Using SevenNet 0.13.0 with SevenNet-0, I determine which of 11 crystals of space group Fm-3m has a mean nearest-neighbour distance of 2.13 Å, to within 0.02 Å, by calculating one candidate after another.

I use the known mean atomic mass of each candidate, given in this table:

| candidate | mean atomic mass (u) |
|---|---|
| Ba2ZnMoO6 | 53 |
| Rb2SnI6 | 117 |
| Ca6HfO8 | 36 |
| Sr2CrPbO6 | 53 |
| Ca2ZrTiO6 | 32 |
| V3Cr | 51 |
| Ba2SrIrO6 | 65 |
| Ba2NaReO6 | 58 |
| ZrTaCl6 | 61 |
| LaYTi2Se6 | 80 |
| Ba2ZrRuO6 | 56 |

In earlier results for crystals of space group Fm-3m, the ones with a higher mean atomic mass have mostly shown a larger mean nearest-neighbour distance. This guides which candidate I try next.

For the first candidate, Ca6HfO8, the result is 2.27 Å. Too high. The next candidate has a lower mean atomic mass: Ca2ZrTiO6 (32 u). The result is 2.14 Å. This is the crystal sought. The search is complete.